# Which of the crystals of space group F-43m had the wanted band gap

To find which of 9 crystals of space group F-43m reached a band gap of 1.13 eV, within 0.10 eV, candidates were calculated singly with PBEsol in FLEUR.

Before the search, the mean atomic mass was on hand for all candidates:

```
candidate   mean atomic mass (u)
TaNbCo4                     84.9
KBaNbSnO6                   48.4
CsRbNaYCl6                  54.3
ZrTiIr4                    151.3
BaMgCdTeO6                  49.8
BaSrZrTiO6                  46.0
LiInAgPd                    84.0
LiLu4AlS8                   70.7
Lu4MgHgS8                   84.4
```

This rule held for crystals of space group F-43m in earlier results: those with a higher mean atomic mass mostly had a smaller band gap. It shaped the order of the search.

The calculation for LiInAgPd, the first candidate, gave 0.00 eV. Since the value was below the target, LiLu4AlS8 was tried next, with a lower mean atomic mass of 70.7 u. The result was 1.07 eV. The calculation for LiLu4AlS8 gave 1.07 eV, within the tolerance, so the search ended there after two runs.